I want to find, among 10 crystals of space group I4/mmm, one with a maximum instantaneous d-shell moment of 1.815 μB within 0.100 μB. Each candidate is calculated separately with PBEsol+DMFT in w2dynamics. All structures were first relaxed with PBEsol, and I used them as they were. The DMFT results are for the paramagnetic state at 600 K. Here is the maximum lasting d-shell moment of each candidate as known from earlier calculations.

| candidate | max. lasting moment of a d shell (μB) |
|---|---|
| Sr2Fe2Se2OF2 | 3.785 |
| CoPtMo2 | 0.294 |
| Cr2Pd5Pt | 3.953 |
| Al3Ni4 | 0.078 |
| La2CuO4 | 0.165 |
| InCo4Sn2Sb | 0.202 |
| YFe2Ge2 | 0.618 |
| Ba2MnCu2Se2O2 | 4.658 |
| FeCo8 | 1.702 |
| Al3Fe4 | 1.323 |

In earlier results for crystals of space group I4/mmm, the maximum instantaneous d-shell moment is mostly larger when the maximum lasting d-shell moment is larger. This tells me which candidate to try.

My first choice is Al3Ni4, which gives 0.962 μB.

The result is below the target. Next I try Al3Fe4, whose maximum lasting d-shell moment is larger (1.323 μB), and obtain 2.099 μB.

Linear estimate: a maximum lasting d-shell moment of about 1.012 μB. Among the remaining crystals YFe2Ge2 is closest, with 0.618 μB, and I find 1.834 μB.

That matches the target of 1.815 μB within the tolerance, so I stop here.